**Target maximum zone-centre phonon frequency without LO shift for CaLiGaAs2 (P3m1): search over biaxial strain in the (0001) plane**

The aim is to find the biaxial strain in the (0001) plane at which CaLiGaAs2 (P3m1) has a maximum zone-centre phonon frequency without LO shift of 425.61 cm⁻¹, to within 2.00 cm⁻¹. Calculations use PBEsol in Quantum ESPRESSO. The available runs cover -3.6, -2.4, -1.2 and 0 % and no other settings.

A first run at −2.4 % yields 409.48 cm⁻¹. The first value is too low, and one point gives no direction. The run at −1.2 % returns 394.53 cm⁻¹. A straight line through the last two runs reaches the target at about −3.7 %. The nearest available setting is −3.6 %, which gives 424.57 cm⁻¹. With this, the target is met and the search is complete.